At which pressure does the lattice parameter a of K2CuAs (Cmcm) come to 9.621 Å, within 0.030 Å? This is determined by calculations with PBE in VASP 6.6.1. Runs can only be made at the following settings: 0, 1.5, 3 and 4.5 GPa.

Starting at 1.5 GPa, the result is 9.926 Å.

Status: the value is too high. It is known that pressure usually shortens the lattice parameters. Setting 4.5 GPa lies on the side this indicates, and its result is 9.618 Å.

This is within tolerance of the target, and the search ends.